Identifying a crystal among crystals that contain calcium with a required formation energy

Which of 9 crystals that contain calcium has a formation energy of -2.3638 eV/atom, within 0.0800 eV/atom? The formation energy is calculated for one candidate at a time with PBEsol in SIESTA.

Earlier calculations provide the volume per atom for every candidate, as given in the following table.

| candidate | structure | volume per atom (Å³) |
|---|---|---|
| CaAg2SiO4 | I-42m | 13.2 |
| KCaHfNbO6 | F-43m | 13.1 |
| Ca3CdI2N2 | Cmm2 | 27.7 |
| CaMoO4 | I4_1/a | 12.8 |
| CaMg2Al2 | Cm | 24.0 |
| Ba2CaMoO6 | Fm-3m | 14.5 |
| Ba2CaZr3O9 | Amm2 | 14.4 |
| Ca2TeSe | R-3m | 28.1 |
| Ca2TaBiO6 | P4/mmm | 14.9 |

In earlier results for crystals that contain calcium, the volume per atom and the formation energy mostly rise together, so that a larger volume per atom tends to accompany a higher formation energy. This informs the choice of candidate.

The search starts with Ba2CaMoO6, and the result is -3.0048 eV/atom. The value lies below the target. Moving to a larger volume per atom, the next choice is Ca2TaBiO6 (volume per atom: 14.9 Å³), with the result -2.3310 eV/atom. This is the crystal that was sought, and the search ends here.